Target for this search: a volume per atom of 13.32 Å³ for BiFeO3 (R3c), within 0.01 Å³, set by choosing the strain along [0001] under uniaxial stress. The runs are done with MACE-MPA-0 in MACE 0.3.16. At present, the calculations can be carried out at 0, +1, +2 and +3 % only.

The first run, at 0 %, gives 13.13 Å³.

At present the value is too low. Physics tells us that stretching a crystal usually gives it more volume, so +2 % comes next. Its result is 13.32 Å³. This lies within the tolerance, so the search ends here.